Screening of crystals of space group R-3m by density

From a set of 14 crystals of space group R-3m, a crystal with a density of 14.855 g/cm³, allowing a deviation of 0.400 g/cm³, is to be found. Each candidate is calculated individually in UPET 0.3.1 at the PET-OMat-S level. The following table gives the known mean atomic mass of every candidate.

| candidate | mean atomic mass (u) |
|---|---|
| CoAu | 128.0 |
| MgAl2N2 | 21.3 |
| GaCd6Bi | 119.1 |
| Ru3W2 | 134.2 |
| CaGa2Sb2 | 84.6 |
| GeSnSe2 | 87.3 |
| Pb2Se3S | 113.9 |
| LiY3Hg2Pd2 | 111.0 |
| Ni3Cu3Sn2 | 75.5 |
| Zr3Mo2N5 | 53.6 |
| Li4InAgGe2 | 49.5 |
| CaGeN2 | 35.2 |
| NbInS4 | 56.0 |
| HgPbTe2 | 165.7 |

In earlier results for crystals of space group R-3m, the density is mostly higher when the mean atomic mass is higher. The selection of candidates is based on this. The calculation of Ni3Cu3Sn2 is carried out first and gives 9.212 g/cm³. The last result falls short of the target. A candidate with a higher mean atomic mass is therefore calculated: CoAu (128.0 u), which yields 14.380 g/cm³. From the last two results, a linear estimate points to a mean atomic mass of roughly 132.8 u. Among those left, Ru3W2 is closest with 134.2 u. It returns 15.009 g/cm³. This crystal is therefore accepted as the one looked for, and the search is concluded.